## YSc2InN4 (P2/m): setting the minimum direct gap by shear strain between [100] and [010]

Calculations with PBE, run in ABINIT, are used to find the shear strain between [100] and [010] at which YSc2InN4 (P2/m) has a minimum direct gap of 0.765 eV to within 0.004 eV. The geometries used were relaxed with PBEsol in advance. The available settings are limited to 0, +1.5, +3 and +4.5 %.

The search starts at 0 %, which gives 0.779 eV.

An extreme setting was tried first and gave too high a value. The remaining options all lie on one side, so +1.5 % comes next: 0.766 eV. The result is close enough to the target, and no further runs are needed.